The pressure at which Ti2MoN3 (P-3m1) has the wanted lattice parameter a

Which pressure puts the lattice parameter a of Ti2MoN3 (P-3m1) at 2.9525 Å, within 0.0007 Å? Calculations with PBEsol in VASP 6.6.1 settle it. Runs are only available at 0, 1.5, 3 and 4.5 GPa.

Starting at 0 GPa: 2.9575 Å. Pressure usually shortens the lattice parameters. With the current value too high, that points to 3 GPa, and the run there gives 2.9482 Å. Drawing a straight line through the last two results gives about 1.6 GPa. At 1.5 GPa, the closest setting, the result is 2.9529 Å. Close enough to 2.9525 Å, so that ends the search after three runs.